# Tuning the band gap of HfSe2 (P6_3/mmc) by number of layers

Runs with LDA in GPAW 26.7.0 determine at which number of layers the band gap of HfSe2 (P6_3/mmc) comes to 0.14 eV, within 0.04 eV. All calculations used structures relaxed earlier with PBE+D3(BJ). Calculations can be run at 1, 2, 3 and 4 layers only.

At 1 layer the result is 0.74 eV. The result of the first run, made at an end of the range, is too high. Only settings on one side are left, and 2 layers comes next, giving 0.39 eV. Going further, to 3 layers, gives 0.16 eV. This meets the target within the tolerance. The search ends after three runs.